At which biaxial strain in the (0001) plane does the volume per atom of Cd4TeSe2S (P3m1) reach 28.66 Å³, give or take 0.06 Å³? Calculations with PET-OMAD-S in UPET 0.3.1 can answer that. Runs are possible at -2, -1, 0, +1 and +2 %, and at no other settings.

At +1 %, the first calculation comes out at 29.04 Å³. With the current value too high, we can use a simple physical fact. Stretching a crystal usually gives it more volume. Following this, the search moves to 0 % and obtains 28.70 Å³. That is within the tolerance, so the search ends here after two runs.